**Setting the density of TiTaO4 (Cmmm) by adjusting the biaxial strain in the (100) plane**

The density of TiTaO4 (Cmmm) should come to 6.90 g/cm³, within 0.02 g/cm³. Runs with PBE in VASP search for the biaxial strain in the (100) plane that gives it. We can run at -1.5, -0.75, 0, +0.75 and +1.5 % only.

First run at 0 %: 7.07 g/cm³. Because stretching a crystal usually lowers its density, a value that is too high points to +1.5 % as the next setting. It gives 6.90 g/cm³. The target, 6.90 g/cm³, is reached within tolerance, so the search ends here after two runs.